The question was which of 10 films that contain gallium came to a minimum direct gap of 0.5 eV, within 0.1 eV. Candidates were calculated one after the other with PBEsol in VASP 6.6.1.

The mean nearest-neighbour distance of each candidate was already known from earlier calculations:

```
candidate,crystal structure,film,mean nearest-neighbour distance (Å)
Ga2InSb3(100),I-4m2,8.8 Å,2.6769
LiGaS2(11-20),–,"8 Å, S at the surface",2.2297
GaAgTeSe(11-20),P3m1,9.6 Å,2.5199
Ga2O3(0001),–,"9 Å, Ga at the surface",1.8790
AlGaInN3(001),P2_1,4.9 Å,1.8688
NbGaO4(010),Cmmm,6.7 Å,1.9244
AlGa2SbAs2(010),Imm2,4.1 Å,2.4374
AlGa4Sb5(100),Imm2,8.7 Å,2.6419
ScGaN2(11-20),P3m1,5.0 Å,1.9292
GaInN2(100),Pmn2_1,10.0 Å,1.9574
```

Previous results for films that contain gallium had shown that the minimum direct gap was mostly smaller where the mean nearest-neighbour distance was larger. This was used to pick candidates.

The search began with AlGaInN3(001). Result: 1.3 eV. Too high, so a crystal with a larger mean nearest-neighbour distance was taken next: LiGaS2(11-20) (mean nearest-neighbour distance 2.2297 Å). It gave 2.1 eV. LiGaS2(11-20) went the wrong way, against the rule of thumb. The mean nearest-neighbour distance evidently did not decide the result alone. Continued. Since the value was too high, the next candidate needed a larger mean nearest-neighbour distance. Ga2InSb3(100), at 2.6769 Å, was run and gave 0.5 eV. That matched the target of 0.5 eV within the tolerance, and the search among crystals stopped here.